For TaCu (R-3m), the question is which thickness of a film with (11-20) faces gives a work function of 3.84 eV within 0.01 eV. It is answered with PBEsol calculations, run in GPAW 26.7.0. Runs are possible at 5.5, 6.9, 8.3 and 9.7 Å, and not at any setting in between.

The search starts at 8.3 Å, with a result of 3.80 eV. This is too low. With only one run, the direction is not yet known, so a second run is made at 5.5 Å. It gives 3.73 eV. The value moved away from the target, so the search turns to 9.7 Å, on the other side, which gives 3.84 eV. This is within the tolerance of the target, so the search ends after three runs.